**Matching a wanted minimum direct gap among crystals of three elements**

The search covers 13 crystals of three elements. The goal is a minimum direct gap of 6.54 eV, within 0.20 eV. One by one, candidates get a G0W0@PBE calculation in VASP. These calculations start from structures that were already relaxed with rev-vdW-DF2.

Here are the candidates with their mean atomic mass, which is already known.

```
candidate  structure  mean atomic mass (u)
MgIn2H8        P-3m1                  23.8
Sc2Ge2O5       P-3m1                  35.0
Ge2TeSe       Pmc2_1                  88.0
Sn2OF2          C2/m                  58.3
Sn2SeS        Pmn2_1                  87.1
Mo4Te5Se3         Pm                 104.9
GeSnSe2       Pmn2_1                  87.3
Ge4SeS3           Pm                  58.2
Ge2SeS        P2_1/m                  64.1
Mg3H4O5        P-3m1                  13.1
SnPb3O4         I4mm                 100.5
B3SbN2          P31m                  30.4
HgPbS2           R3m                 118.0
```

The choice follows a trend seen in earlier results for crystals of three elements. In these crystals, the minimum direct gap mostly falls as the mean atomic mass rises. A higher mean atomic mass usually means a smaller minimum direct gap. The search begins with Ge2SeS. The calculation gives 1.42 eV. The result is below the target. We turn to a crystal with a lower mean atomic mass: Mg3H4O5, at 13.1 u. Its result is 6.59 eV. This crystal is the one that was sought, and the search stops.